The task is to pick, from 14 films with (11-20) faces, the one whose electron affinity is 2.4 eV within 0.1 eV. We work through the candidates one by one, using PBE in GPAW 26.7.0.

The table below lists the band gap of each candidate, taken from earlier calculations.

```
candidate,crystal structure,film,band gap (eV)
LiTaO3(11-20),R3c,10.4 Å,3.3
MgZnO2(11-20),R3m,9.8 Å,1.9
BaCaF4(11-20),R-3m,6.3 Å,5.2
CaAl2InAs(11-20),P3m1,4.4 Å,0.6
SrZn2As2(11-20),P-3m1,4.3 Å,1.3
Al3InP4(11-20),P3m1,5.9 Å,1.2
MgZn3Se2S2(11-20),P3m1,6.0 Å,2.4
Al2PN(11-20),P3m1,5.2 Å,1.4
KBrO3(11-20),R3m,12.1 Å,4.2
Cd2SeS(11-20),R-3m,7.9 Å,0.3
PbAs2O6(11-20),P-31m,10.0 Å,2.8
TiSiC2(11-20),P3m1,9.7 Å,0.9
ZnCdO2(11-20),P3m1,5.2 Å,1.1
AlAs(11-20),wurtzite,10.1 Å,1.6
```

A useful pattern from earlier results: among films with (11-20) faces, a larger band gap mostly comes with a smaller electron affinity. We will use this as a guide. First up is PbAs2O6(11-20), for which we obtain 4.5 eV. To bring the value down toward the target, we try BaCaF4(11-20), with a larger band gap of 5.2 eV. The result is 1.0 eV. If the band gap and the result were linked by a straight line, the target would sit at about 4.2 eV. We choose KBrO3(11-20), whose band gap of 4.2 eV is closest, and get 2.4 eV. This is within the tolerance of the target, so this crystal is the one we were looking for.